### On the pressure required for a given lattice parameter c of NiCu (R-3m)

The question considered here is which pressure gives NiCu (R-3m) a lattice parameter c of 12.385 Å, to within 0.006 Å. It is answered with MACE-MPA-0 calculations carried out in MACE. The set of settings at which calculations were possible is limited to 0, 1.5, 3 and 4.5 GPa.

The search begins at 0 GPa, where the value obtained is 12.470 Å.

The search has so far produced a value that is too high. As pressure usually shortens the lattice parameters, the next run is made at 3 GPa, which returns 12.386 Å. This lies within the tolerance around the target of 12.385 Å, and the search ends after two runs.